Target density of states near the Fermi level among crystals that contain indium

To identify which of 11 crystals that contain indium has a density of states near the Fermi level of 0.235 states/eV per atom, within 0.010 states/eV per atom, candidates are calculated singly with PBE+D3 in VASP. The candidates and their known mean atomic mass are as follows.

```
candidate             mean atomic mass (u)
InAu (Cmmm)                            156
InBP2 (R3m)                             47
InAu (P4/mmm)                          156
InAu (CsCl type)                       156
Sr3In (Fm-3m)                           94
InBP2 (P3m1)                            47
InAu (rock salt)                       156
In2Au (antifluorite)                   142
AlIn2SbN2 (Imm2)                        68
InTe (rock salt)                       121
AgInTe2 (R3m)                          119
```

Earlier results for crystals that contain indium show that a higher mean atomic mass mostly comes with a higher density of states near the Fermi level. This trend guides the choice of candidates.

1. The first candidate is InAu (Cmmm), with a calculated density of states near the Fermi level of 0.352 states/eV per atom.
2. Since the value exceeds the target, a crystal with a lower mean atomic mass is chosen next. This is InTe, at 121 u, which gives 0.487 states/eV per atom.
3. With InTe, the result moved away from the target instead of toward it. The mean atomic mass evidently does not account for everything, and the search continues. Since the value exceeds the target, a crystal with a lower mean atomic mass is chosen next. This is AlIn2SbN2, at 68 u, which gives 0.241 states/eV per atom.

This lies inside the tolerance, which identifies this crystal as the one sought.